Searching crystals of space group P-6m2 for a target transverse speed of sound

One candidate at a time, PBE calculations in CP2K give the transverse speed of sound of 9 crystals of space group P-6m2, with the aim of reaching 2.843 km/s within 0.050 km/s. Earlier calculations provide the mean nearest-neighbour distance for every candidate, as listed in the table.

```
candidate  mean nearest-neighbour distance (Å)
Y2Te2O                                  2.7380
LaYAl6                                  2.8590
KSn2AsBr2                               3.1413
Y4As2Se3                                2.8441
Y2Te2Se                                 2.9543
Y2Te2S                                  2.9097
SrScGeH                                 2.4876
Al3Ir                                   2.6416
LaScO3                                  2.2372
```

Since earlier results for crystals of space group P-6m2 show that those with a larger mean nearest-neighbour distance mostly have a lower transverse speed of sound, the mean nearest-neighbour distance of each candidate offered a guide to where its transverse speed of sound would lie.

KSn2AsBr2 is calculated first. Its transverse speed of sound is 1.678 km/s. This is too low, so a crystal with a smaller mean nearest-neighbour distance is next: SrScGeH, whose mean nearest-neighbour distance is 2.4876 Å. It gives 2.621 km/s. According to a straight line through the last two results, a mean nearest-neighbour distance of about 2.3337 Å should meet the target. The closest of the remaining crystals is LaScO3, with 2.2372 Å, which gives 2.818 km/s. This crystal is the one that was looked for, and the search ends after three runs.